Which of 14 crystals that contain zirconium has a longitudinal speed of sound of 6.3 km/s? A deviation of up to 0.1 km/s is accepted. The longitudinal speed of sound is computed with PBE in VASP, for one crystal after another.

The search uses the known mean atomic mass of each candidate, given below.

```json
[
  {"candidate": "ZrW (Cmmm)", "mean atomic mass (u)": 137.53},
  {"candidate": "ZrZn2 (cubic Laves)", "mean atomic mass (u)": 73.99},
  {"candidate": "PbZrO3 (cubic perovskite)", "mean atomic mass (u)": 69.28},
  {"candidate": "Zr3Ru2WSi3 (Amm2)", "mean atomic mass (u)": 82.66},
  {"candidate": "ZrHf3O8 (P1)", "mean atomic mass (u)": 62.89},
  {"candidate": "ZrIr3 (Cu3Au type)", "mean atomic mass (u)": 166.97},
  {"candidate": "ZrFePdSi2 (I-4m2)", "mean atomic mass (u)": 61.93},
  {"candidate": "ZrO2 (I4_1/amd)", "mean atomic mass (u)": 41.07},
  {"candidate": "Zr4Co4BiSb3 (P-43m)", "mean atomic mass (u)": 97.91},
  {"candidate": "ZrAlCu2 (Heusler)", "mean atomic mass (u)": 61.32},
  {"candidate": "Zr3PtS8 (R-3m)", "mean atomic mass (u)": 60.44},
  {"candidate": "ZrN (NiAs type)", "mean atomic mass (u)": 52.62},
  {"candidate": "ZrHf3O8 (C222)", "mean atomic mass (u)": 62.89},
  {"candidate": "ZrGeO4 (Pmmm)", "mean atomic mass (u)": 37.98}
]
```

For crystals that contain zirconium, earlier results show a trend. Where the mean atomic mass is higher, the longitudinal speed of sound is mostly lower. The choice of candidates follows this trend.

1. The search begins with ZrN, which gives a longitudinal speed of sound of 7.8 km/s.
2. The value exceeds the target. A crystal with a higher mean atomic mass is chosen next: Zr4Co4BiSb3, at 97.91 u. It gives 5.2 km/s.
3. A linear estimate from the last two results points to a mean atomic mass of about 78.75 u. The closest remaining candidate is Zr3Ru2WSi3, with 82.66 u. Its result is 6.3 km/s.

Its result matches the target of 6.3 km/s within the tolerance. This crystal is the one sought.